Using VASP 6.6.1 with PBE, I determine at which strain along [001] under uniaxial stress the transverse strain of BaNaTiBiO6 (F-43m) is -0.41 %, to within 0.04 %. I can run the calculations only at the following settings: -2, -1, +1 and +2 %.

At +1 %, the first calculation yields -0.21 %. The last run left the value too high. Given that a crystal that is stretched in one direction usually shrinks across it, the next setting should be +2 %. With it I get -0.42 %. This is within the tolerance, so I stop here. Interpolating between the runs, I would expect exactly -0.41 % at about +1.95 %.